Objective: a mean nearest-neighbour distance of 2.5077 Å ± 0.0010 Å for PtSe2 (CdI2 type), reached by adjusting the biaxial strain in the (0001) plane. Method: PBE+D3(BJ), run in GPAW 26.7.0. No settings other than -3, -2, -1 and 0 % can be run.

Starting at 0 %, the result is 2.5266 Å. Status: the value is too high. It is known that stretching a crystal usually moves its atoms apart. Setting -2 % lies on the side this indicates, and its result is 2.5116 Å. The value moved toward the target without reaching it. A run further on, at -3 %, yields 2.5052 Å. The search stops here without a result inside the tolerance. The target, 2.5077 Å, falls between the values from the neighbouring settings -3 % and -2 %. Setting -3 % gives the closest value, 2.5052 Å. By linear interpolation, the target would be reached at about -2.6 %.